A formation energy of −1.1938 eV/atom, within 0.1000 eV/atom, is sought among 12 crystals that contain hafnium. Candidates are calculated one after another with PBEsol in GPAW. Each candidate's mean atomic mass is known beforehand, as listed below.

```
candidate    structure  mean atomic mass (u)
ZrHfC2            Pmmn                    73
Hf4Ta3NbRe4       P2/m                   175
CaHfTiPbO6          Pm                    57
SrHfTa2O8           Cm                    63
ZrHf4NbC2N4       Amm2                    82
HfAgSi2         P4/nmm                    86
HfSnPb2O6        Fm-3m                    81
HfTaV2Si4         Pmmm                    72
KScHf2Se6         Amm2                    91
Hf2N2O              Cm                    80
HfRu2MoO8         P2/m                    50
Mg2HfTiO6        Fm-3m                    37
```

Earlier results for crystals that contain hafnium show that those with a higher mean atomic mass mostly have a higher formation energy. This trend guided the choice of candidates. First, Hf2N2O is tried. It gives a formation energy of −2.2035 eV/atom. This falls short of the target. KScHf2Se6 is chosen next, since its mean atomic mass of 91 u is higher. The result is −1.1602 eV/atom. This crystal is the one sought. The search needed two runs in total.